### A search over point defects in crystals that contain sulfur for a chosen change in volume per atom

We search 11 point defects in crystals that contain sulfur for a change in volume per atom of -1.732 %, allowing a deviation of 0.100 %. The calculations, one candidate at a time, use PBE+D3(BJ) in GPAW 26.7.0. Earlier calculations already give the distance to the site's neighbours for each candidate, as listed in the following table.

| candidate | crystal structure | defect | mean distance to neighbours (Å) |
|---|---|---|---|
| HfSnS4 | P2/m | La-doped, +1.5% biaxial strain in the (100) plane, cell of 24 atoms | 2.822 |
| TiNbSn2S8 | P3m1 | 4.17% As | 2.580 |
| GaInS2 | R3m | Pb-doped, cell of 28 atoms | 2.996 |
| Zr2SeS3 | P3m1 | Sb-doped, cell of 24 atoms | 2.923 |
| In2SeS | P6_3mc | Cd-doped, cell of 32 atoms | 2.658 |
| Ga2TeS | P-6m2 | 25% Zn, +1.5% biaxial strain in the (0001) plane | 2.544 |
| MoS2 | P6_3/mmc | P-doped, +1.5% biaxial strain in the (0001) plane, cell of 24 atoms | 2.418 |
| HfSn2SeS5 | P3m1 | Sb-doped, cell of 36 atoms | 2.961 |
| NbWSe2S2 | Pmm2 | 25% Cl | 2.477 |
| SnSeS | P3m1 | Nb-doped, cell of 24 atoms | 2.509 |
| Bi2Sb2Se3S3 | R3m | Cl-doped, cell of 30 atoms | 3.094 |

For point defects in crystals that contain sulfur, earlier results suggest that a larger distance to the site's neighbours mostly goes with a larger change in volume per atom. This trend helps us decide which candidate to try next.

Our first choice is La-doped HfSnS4. Its change in volume per atom is -0.719 %.

Too high. A crystal with a smaller distance to the site's neighbours should bring us closer, so we try Cd-doped In2SeS with 2.658 Å, which gives -0.392 %.

The result for Cd-doped In2SeS moved away from the target, against the rule of thumb, so the distance to the site's neighbours is not all that counts. We continue the search. Because the value is above the target, we look for a smaller distance to the site's neighbours and take P-doped MoS2 (2.418 Å). Its result is -1.764 %.

This matches the target of -1.732 %, so the search stops after three runs.